I want the share of S replaced by As that brings the lattice parameter c of ZrSn2SeS5 (P3m1) to 17.541 Å, within 0.020 Å, and I find it through MACE-MPA-0+D3(BJ) calculations in MACE. Runs are possible at 0, 2.86, 5 and 20 %, and at no settings outside this list.

The run at 20 % comes first and gives 17.970 Å. Because the first run, at the end of the range, gave a value that was too high, I could only move in one direction. I chose 2.86 % and obtained 17.585 Å.

A straight line through the last two runs reaches the target at about 0.9 %. The nearest available setting is 0 %, which gives 17.536 Å. At 0 %, the result is 17.536 Å, which meets the target. The search took three runs.